The in-plane stress of NbWMo2Se8 (Pmm2) is to be brought to -1.564 GPa, within 0.300 GPa, by choosing the biaxial strain in the (010) plane. The calculations use the unnamed code with rVV10. Calculations can be done at -1.5, -0.75, +0.75 and +1.5 % and at no other setting.

The first run, at -1.5 %, gives -2.998 GPa. It is known that more stretching needs more tensile stress. With the current value too low, the search continues at -0.75 %, which yields -1.463 GPa. With this value the target of -1.564 GPa is met, and no further run is needed.